Locating a wanted volume per atom among crystals of space group P4/mmm

The task in this entry is to find, among 11 crystals of space group P4/mmm, one whose volume per atom is 10.38 Å³ within 0.80 Å³. Each candidate is calculated separately with optB88-vdW in VASP 6.6.1. I list the candidates with their mean atomic mass, which is known in advance.

```
candidate  mean atomic mass (u)
LuScS2                     71.0
SrZnO2                     46.2
Rb2BrCl                    71.6
RhRe                      144.6
CdHgO2                     86.2
TaVN2                      65.0
Cs2BrCl                    95.3
In5Ag                     113.7
ZrTiN2                     41.8
K2BrCl                     48.4
GaNi5P                     56.3
```

In earlier results for crystals of space group P4/mmm, crystals with a higher mean atomic mass mostly had a larger volume per atom. I rely on this when picking the next candidate.

1. A first calculation, for Rb2BrCl, gives a volume per atom of 32.10 Å³.
2. Too high. I therefore pick ZrTiN2, whose mean atomic mass is lower at 41.8 u, and obtain 11.01 Å³.

This crystal fits 10.38 Å³, and it ends the search after two runs.